For Rb4CuPBr3 (P-6m2), the pressure is sought at which the lattice parameter a amounts to 9.85 Å, with a tolerance of 0.03 Å. Calculations with MACE-MPA-0 in MACE serve to find it. The settings open to calculation are restricted to 0, 0.5, 1 and 2 GPa.

A value of 10.09 Å results from the first run, at 0 GPa. Because the current result is too high and pressure usually shortens the lattice parameters, the search proceeds to 0.5 GPa. The value found there is 9.94 Å. If the last two runs are joined by a straight line, the target is reached at about 0.80 GPa. The nearest setting that can be used is 1 GPa, where the value is 9.80 Å. The search ends without a setting that satisfies the tolerance. The target of 9.85 Å is enclosed by the results for 0.5 GPa and 1 GPa, two neighbouring settings, and the smaller deviation is found at 1 GPa, where the value is 9.80 Å. Linear interpolation places the target at about 0.82 GPa.